Search over biaxial strain in the (001) plane for B3AsN2 (I-4m2). Target longitudinal speed of sound: 10.73 km/s within 0.03 km/s. Each run is a PBEsol calculation in Quantum ESPRESSO 7.5. Calculations can be done for -1.6, -0.8, 0, +0.8 and +1.6 % and for no other settings.

Run 1, at -0.8 %: 11.05 km/s. Above target. With one point the trend is unknown, so 0 % is tried next. Result: 10.93 km/s. A straight line through the last two runs reaches the target at about +1.33 %. The nearest available setting is +1.6 %. It gives 10.68 km/s. The target lies between the results at 0 % and +1.6 %. The next run is at +0.8 %, between the two. It gives 10.81 km/s. Result: no available setting fits. The target of 10.73 km/s falls between +0.8 % and +1.6 %. Neither result is within the tolerance. Best result: +1.6 %, with 10.68 km/s. A straight line between the two would hit the target near +1.29 %.